Searching crystals that contain titanium for a given formation energy

Which of 15 crystals that contain titanium has a formation energy of -0.41 eV/atom, within 0.06 eV/atom? The formation energy was calculated for one candidate at a time with PBEsol in VASP 6.6.1.

The following table lists the mean nearest-neighbour distance of each candidate, taken from earlier calculations.

```
candidate	structure	mean nearest-neighbour distance (Å)
Hf3TiSi2Ge2	Fmmm	2.691
MgTiGaIr	F-43m	2.675
ZrTiGe	P4/nmm	2.625
TiS2	rutile	2.348
Ti3AlNi4	Im-3m	2.553
TiCu	WC type	2.649
TiNb2VSi4	Pmm2	2.558
Ti2Mo	P-3m1	2.665
Ti2NbNi2Si3	Pm	2.386
Ti2AlRh	P4/mmm	2.686
Ti2CuAu	P4mm	2.660
Ti3Nb2N5	I4/mmm	2.113
ZrHfTi2N4	Pmm2	2.166
Ti2VC3	Immm	2.104
TiTa2NbC4	R3m	2.198
```

For crystals that contain titanium, earlier results indicate that the formation energy is mostly higher where the mean nearest-neighbour distance is larger. The choice of candidates follows this tendency.

For Ti2Mo, the first candidate, the calculated formation energy is -0.09 eV/atom.

The value lies above the target. Ti3AlNi4, whose mean nearest-neighbour distance is smaller at 2.553 Å, is therefore calculated next and gives -0.44 eV/atom.

Since the value is within the tolerance, this crystal is identified as the one sought, and no further candidates need to be examined.